## A crystal with a given volume per atom among crystals that contain manganese

Goal: a volume per atom of 11.319 Å³ ± 0.020 Å³ among 10 crystals that contain manganese. Candidates are calculated one by one (MEAM, LAMMPS 22 Jul 2025).

The mean atomic mass, already known, is listed for each candidate:

```
candidate	structure	mean atomic mass (u)
MnCo3	R-3m	57.93
MnFe2Ni3	Pmma	57.12
MnFe2Co9	P4/mmm	58.09
Mn4FeCo3	P4/mmm	56.55
MnFeNi6	Pmm2	57.87
MnFe2Ni9	P4/mmm	57.91
MnFe2Ni	P4mm	56.33
MnCo3Ni	R3m	58.09
MnCo7	Cmm2	58.43
MnCoNi2	Pmmm	57.81
```

The choice is guided by earlier results for crystals that contain manganese: a higher mean atomic mass mostly means a smaller volume per atom.

The first run, for MnCo7, gives 11.102 Å³.

The result is too low. MnCoNi2, with the lower mean atomic mass of 57.81 u, follows and gives 11.318 Å³.

This crystal is therefore the answer, found after two runs.